## Finding the strain along [0001] under uniaxial stress that gives InSb (wurtzite) its wanted mean nearest-neighbour distance

For InSb (wurtzite), we search for the strain along [0001] under uniaxial stress that yields a mean nearest-neighbour distance of 2.7962 Å within 0.0010 Å, running LDA calculations in SIESTA 5.4.2. Only the settings -2.4, -1.2, 0, +1.2 and +2.4 % enter the calculations, so the answer must come from among them.

We begin at 0 % and obtain 2.8030 Å. The search now has a value that is too high. Because stretching a crystal usually moves its atoms apart, it turns to -1.2 %, and this run produces 2.7961 Å. This meets the target of 2.7962 Å within the tolerance, so no further runs are needed.